The question was which of 13 crystals that contain tin had an effective hole mass of 1.74 mₑ, within 0.07 mₑ. It was answered by LAK calculations in VASP, one candidate after another. The minimum direct gap of each candidate was known from earlier calculations and is listed below.

```
candidate,minimum direct gap (eV)
SnPbB2O6 (R-3),4.8
HfTiSn2O6 (Amm2),2.3
HfGe2SnO8 (Cmm2),2.6
ZnGa2SnN4 (Pm),0.8
Si3Ge5Sn2 (I-4m2),0.5
TiSnPb2O6 (R3m),3.3
Cs4SnPb3Br12 (Im-3m),1.9
Si5Sn (I-4m2),0.8
KYSn2O6 (Amm2),3.3
Ti2SnPbO6 (P4mm),2.4
Cd4SiSnO8 (P2/m),1.3
HfSnO4 (P-42_1m),3.5
GeSnO3 (Amm2),3.4
```

For crystals that contain tin, earlier results indicated that the effective hole mass is mostly larger where the minimum direct gap is larger. This was used to pick candidates.

The first candidate was Cs4SnPb3Br12, with an effective hole mass of 0.18 mₑ.

The value fell short of the target, so the search moved to a larger minimum direct gap, taking KYSn2O6 (3.3 eV). It gave 1.65 mₑ.

The straight line through the two latest results met the target at a minimum direct gap of about 3.4 eV, and GeSnO3, at 3.4 eV, was the nearest candidate left. It gave 1.47 mₑ.

Against expectation from the minimum direct gap, the result for GeSnO3 moved away from the target. The search continued with other candidates. Being too low, this pointed to a crystal with a larger minimum direct gap. The choice was HfSnO4, with 3.5 eV, and it gave 1.75 mₑ.

The search ended here, since this crystal was the one being looked for.